## Strain along [0001] under uniaxial stress and the transverse strain of Mg14AgSb (P-6m2)

Problem: determine the strain along [0001] under uniaxial stress that gives Mg14AgSb (P-6m2) a transverse strain of 0.19 % ± 0.04 %. Method: PBEsol, as run in VASP. For this question, the available settings are -2, -1, +1 and +2 % only.

The first run, at +1 %, gives -0.20 %.

So far the value is too low. It is known that a crystal that is stretched in one direction usually shrinks across it. The search therefore moves to -1 %, with the result 0.20 %.

Since this value is within the tolerance, no further run is needed. In total, the search took two runs.